# A hunt through tin-doped crystals for a given change in volume per atom

The task: find, among 9 tin-doped crystals, a crystal whose change in volume per atom comes within 0.100 % of 0.811 %. UPET 0.3.1 computes one candidate after the other with PET-MAD-S 1.6+D3(BJ). Earlier work has calculated the distance to the site's neighbours for all candidates. The table lists them.

| candidate | crystal structure | defect | mean distance to neighbours (Å) |
|---|---|---|---|
| GaInO3 | P6_3/mmc | Sn-doped, cell of 30 atoms | 2.00 |
| GaInCu2Se4 | I-4 | Sn-doped, cell of 32 atoms | 2.61 |
| Na2Al3AgO6 | C2/m | Sn-doped, cell of 48 atoms | 2.06 |
| YScPt2Bi2 | P-4m2 | Sn-doped, cell of 24 atoms | 2.72 |
| InSiTe3 | P-31m | Sn-doped, cell of 30 atoms | 3.05 |
| GaAlAs2 | Pmn2_1 | Sn-doped, cell of 32 atoms | 2.59 |
| GaInAs2 | R3m | Sn-doped, +0.8% biaxial strain in the (0001) plane, cell of 28 atoms | 2.66 |
| In2AsP | P3m1 | Sn-doped, cell of 36 atoms | 2.59 |
| AlInCdO4 | R3m | Sn-doped, cell of 28 atoms | 2.02 |

Earlier results for tin-doped crystals show that those with a larger distance to the site's neighbours mostly have a smaller change in volume per atom. This trend guides the choice of candidates.

The search starts with Sn-doped Na2Al3AgO6. Its change in volume per atom is 3.293 %. Too high. We turn to Sn-doped YScPt2Bi2, whose distance to the site's neighbours is larger at 2.72 Å, and obtain -0.614 %. Too low. We turn to Sn-doped GaAlAs2, whose distance to the site's neighbours is smaller at 2.59 Å, and obtain 1.616 %. A linear estimate places the target at a distance to the site's neighbours of about 2.64 Å. The candidate nearest to that is Sn-doped GaInAs2, at 2.66 Å, and it gives 0.843 %. The result meets the target of 0.811 %, so this crystal is the answer.